Calculations with PET-MAD-S 1.6 in UPET are used to determine the strain along [001] under uniaxial stress at which Zn2Cd3Se2S3 (Cm) has a volume per atom of 24.167 Å³, to within 0.010 Å³. No settings other than 0, +0.75, +1.5 and +2.25 % were considered in the runs.

The search opens with a run at 0 %, which gives 24.097 Å³. The current value is too low, and the physics offers a clear guide here: stretching a crystal usually gives it more volume. Following this, the search turns to +1.5 %, where the value is 24.239 Å³. From a linear estimate based on the last two runs, the target should lie near +0.74 %. A run at the nearest available setting, +0.75 %, gives 24.165 Å³. The value falls within the tolerance, and the search stops here, having used three runs.